At what biaxial strain in the (001) plane does V2W3C2N3 (Pm) reach a volume per atom of 8.98 Å³, to within 0.04 Å³? To find out, we run LDA calculations in VASP at several settings. Calculations are possible at -3, -1.5, 0, +1.5 and +3 %, and at no other settings.

We start at 0 % and get 9.39 Å³. The current result is too high. It is known that stretching a crystal usually gives it more volume, so the search continues with -1.5 %. This gives 9.19 Å³.

Drawing a straight line through the last two points puts the target near -3.1 %. We run at -3 %, the closest setting we can use, and get 9.00 Å³. This is within the tolerance of the target, so the search stops here.

The table below lists every run described above, in the order they were carried out.

| strain (%) | volume per atom (Å³) |
|---|---|
| 0 | 9.39 |
| -1.5 | 9.19 |
| -3 | 9.00 |